Which of 10 crystals of space group P1 has a band gap of 1.769 eV, to within 0.100 eV? To answer this, the band gap is calculated with PBE in VASP for one candidate at a time.

The table below lists the volume per atom of each candidate, taken from earlier calculations.

| candidate | volume per atom (Å³) |
|---|---|
| Sc2GaInN4 | 14.190 |
| AlIn4Sb4As | 33.611 |
| In4As2PN | 24.894 |
| Al5GaIn6As2P10 | 23.884 |
| Ta3Nb3P2N4 | 12.749 |
| Al5BN6 | 10.109 |
| Si2Ge3SnN8 | 11.583 |
| AlInP6O18 | 13.006 |
| ZnBe10CdO12 | 8.114 |
| Nb8As5P3 | 17.052 |

For crystals of space group P1, earlier results suggest that a larger volume per atom usually accompanies a smaller band gap, and the candidates are chosen with this in mind.

1. The search begins with Ta3Nb3P2N4, whose band gap is calculated to be 0.000 eV.
2. To raise the result, the search moves to a smaller volume per atom, selecting ZnBe10CdO12 (8.114 Å³). The value obtained is 3.242 eV.
3. A straight line through the last two results places the target at a volume per atom of about 10.220 Å³. Of the remaining candidates, Al5BN6 comes closest, with 10.109 Å³, and gives 3.585 eV.
4. For Al5BN6, the value departs from the target rather than approaching it. This shows that the volume per atom is not all that matters, and further candidates are considered. Being too high, this value points to a crystal with a larger volume per atom. Si2Ge3SnN8, with 11.583 Å³, is calculated next and gives 1.782 eV.

This identifies the crystal sought, and the search concludes after four runs.